# Searching crystals of three elements for a wanted value of band gap

The target was a band gap of 3.82 eV, with a tolerance of 0.20 eV, and the candidates were 13 crystals of three elements. Each run used HSE06 in VASP 6.6.1 and covered a single candidate. We took the crystal structures as previously relaxed with PBEsol. We already had the mean atomic mass for all candidates, as shown in the table.

\begin{tabular}{lrr}
\hline
candidate & structure & mean atomic mass (u) \\
\hline
Ga2AsP & F-43m & 61.34 \\
GaSbAs2 & Pm & 85.33 \\
TaAlO4 & P-4m2 & 45.32 \\
TaNbSe8 & P422 & 90.56 \\
HfSnO4 & Cmmm & 60.20 \\
Si3GeO8 & P321 & 23.74 \\
HfSi5N8 & I-4 & 30.78 \\
CdGeS2 & Pm & 62.29 \\
LiAgS & half-Heusler & 48.96 \\
SrTaO3 & cubic perovskite & 63.31 \\
CoSbS & P2\_13 & 70.92 \\
Ca2ZnN2 & I4/mmm & 34.71 \\
HfSiO4 & I4\_1md & 45.10 \\
\hline
\end{tabular}

Earlier data on crystals of three elements showed a higher mean atomic mass mostly paired with a smaller band gap. The next candidate was chosen with this in mind.

The search started with HfSnO4. Its band gap was 4.04 eV. Being too high, the result led to the choice of CdGeS2, a crystal with a higher mean atomic mass of 62.29 u, which yielded 0.00 eV. Since the value was below the target, the search moved to a lower mean atomic mass with Ga2AsP, at 61.34 u, which gave 1.90 eV. The search was closed after three runs. Based on what had been computed and on the rule that steered the choice of candidates, a mean atomic mass between 60.20 u and 61.34 u was expected for the wanted crystal. No untried candidate fell between those bounds. The result nearest to the goal was 4.04 eV, obtained for HfSnO4.